Using r2SCAN+D3(BJ) in VASP, we searched for the strain along [001] under uniaxial stress at which the uniaxial stress of Re2Mo2Se7S (Cm) came to -1.270 GPa, within 0.200 GPa. Because runs were possible at -1.6, -0.8, +0.8 and +1.6 % only, the search was restricted to this set of settings.

I started at -1.6 %, which gave -2.475 GPa.

At this point the value was too low. From physics, more stretching needs more tensile stress. Following this, -0.8 % was run next and gave -1.212 GPa.

This was within the tolerance of the target, so the search ended.

By interpolating between the runs, I estimated that exactly -1.270 GPa would be reached at about -0.837 %.